Calculations with MACE-MPA-0+D3(BJ) in MACE search 15 crystals that contain tellurium for a transverse speed of sound of 1.8 km/s, within 0.1 km/s. One candidate is calculated at a time. The mean atomic mass of each candidate is already known. It is listed below.

```
candidate,mean atomic mass (u)
Li2SnTeO6 (R3),36
NbCu3Te2S2 (Cmm2),75
Li2HfTeO6 (R3),42
Bi5SbTe4S5 (Cm),122
As4Te4SeS (P2/m),92
Hg7Te5Se2 (Cm),157
InAgTeS (C2),96
MgZn5Hg2Te4S4 (P1),87
Cd5Hg3Te6SeS (P1),128
Zn5TeC2 (P-62m),60
NaLaTe2 (R-3m),104
Cs2TeI6 (Fm-3m),128
In3Sb3Te4SeS4 (Cm),95
Zn3In3As2PTe3 (Cm),92
Sb4Te3S3 (P2_1/m),97
```

The search was guided by earlier results for crystals that contain tellurium. In these, the transverse speed of sound is mostly lower where the mean atomic mass is higher.

1. The first calculation, for Bi5SbTe4S5, gives 1.5 km/s.
2. The result is below the target. So the next candidate has a lower mean atomic mass: NaLaTe2, at 104 u. It gives 1.9 km/s.

The value for NaLaTe2 is 1.9 km/s, which meets the target of 1.8 km/s. Two runs were needed.